Target density for RbCaInP2 (P-4m2): scan of biaxial strain in the (001) plane

Sought: the biaxial strain in the (001) plane at which RbCaInP2 (P-4m2) has a density of 3.07 g/cm³, within 0.01 g/cm³. Calculations with PBEsol in VASP. Only the settings -2.4, -1.2, 0, +1.2 and +2.4 % are available for runs.

First run at 0 % gives 3.02 g/cm³.

−1.2 % comes next, because the value is too low and stretching a crystal usually lowers its density. It yields 3.07 g/cm³.

The search is complete after two runs, as this result lies within tolerance.